AM05 calculations in VASP 6.6.1 locate the biaxial strain in the (001) plane that gives MnAl2FeSn2 (P-4m2) a mean nearest-neighbour distance of 2.558 Å, within 0.001 Å. The setup permits calculations at -3.6, -2.4, -1.2 and 0 % and at no other settings.

At 0 %, the first run yields 2.561 Å. The current result is too high, and stretching a crystal usually moves its atoms apart. The search therefore tries −2.4 % next and obtains 2.553 Å. The linear estimate from the last two runs puts the target near −0.9 %. We run the closest setting, −1.2 %, and get 2.557 Å. That meets the target of 2.558 Å within the tolerance, and the search stops.